**A numerical search through crystals of three elements for a wanted density**

Which of 8 crystals of three elements has a density of 4.68 g/cm³, within 0.08 g/cm³? I calculate the density candidate by candidate with r2SCAN in VASP. The candidates and their known mean atomic masses:

<table>
<tr><th>candidate</th><th>mean atomic mass (u)</th></tr>
<tr><td>CoPdGe2 (P2_1/c)</td><td>77.65</td></tr>
<tr><td>Pb4Te3S (Pm-3m)</td><td>155.46</td></tr>
<tr><td>TiW3N2 (Imm2)</td><td>104.57</td></tr>
<tr><td>RhAsTe (P2_13)</td><td>101.81</td></tr>
<tr><td>NaTaO3 (R-3c)</td><td>50.39</td></tr>
<tr><td>LaRhGe3 (I4mm)</td><td>91.94</td></tr>
<tr><td>Pb8Se5S3 (C2/m)</td><td>134.29</td></tr>
<tr><td>TiVSi2 (Pmm2)</td><td>38.74</td></tr>
</table>

In earlier results for crystals of three elements, the ones with a higher mean atomic mass have mostly shown a higher density. This guides which candidate I try next.

Run 1: CoPdGe2, with a density of 8.96 g/cm³. Since the result exceeds the target, I choose TiVSi2, with a lower mean atomic mass of 38.74 u. It yields 4.73 g/cm³. This is the crystal sought. The search is complete.